Using GPAW 26.7.0 with r2SCAN, we search for the share of Al replaced by Ga at which the formation energy of Al3InSb4 (P-43m) equals -0.230 eV/atom, allowing 0.002 eV/atom. Runs can be performed at 0, 33.3, 66.7 and 100 %, but not at any intermediate setting.

We start at 33.3 %, which gives -0.252 eV/atom. Too low so far. To see which way to move, we add a run at 100 %, giving -0.231 eV/atom. This matches the target of -0.230 eV/atom within the tolerance, so the search ends.